Here, 10 crystals that contain tantalum are candidates, and the task is to find one whose maximum zone-centre phonon frequency without LO shift is 525 cm⁻¹, within 20 cm⁻¹. Maximum zone-centre phonon frequency without LO shift is calculated for each in turn with PW91 in SIESTA.

The table below lists the volume per atom of each candidate, taken from earlier calculations.

\begin{tabular}{lr}
\hline
candidate & volume per atom (Å³) \\
\hline
Ba2TiTaO6 (P4/mmm) & 13.610 \\
TaP (WC type) & 15.998 \\
TaVC2 (P4/mmm) & 10.331 \\
TaC (rock salt) & 11.282 \\
TaPF (Cmmm) & 16.533 \\
TaNbBi2 (Imm2) & 23.664 \\
TaAlWC (R3m) & 14.332 \\
LuTaO4 (P2\_1) & 11.880 \\
TaMo5 (P2/m) & 16.217 \\
TaInO2 (P-6m2) & 14.390 \\
\hline
\end{tabular}

For crystals that contain tantalum, earlier results indicate that the maximum zone-centre phonon frequency without LO shift is mostly lower where the volume per atom is larger, which informs the choice of candidate. TaNbBi2 is the first candidate. Its maximum zone-centre phonon frequency without LO shift is 203 cm⁻¹. Too low. Next comes TaMo5, whose volume per atom is smaller at 16.217 Å³, and it gives 253 cm⁻¹. Since the result is too low, TaC is chosen for its smaller volume per atom (11.282 Å³). It gives 538 cm⁻¹. That value lies within the tolerance, and the search among crystals ends here after three runs.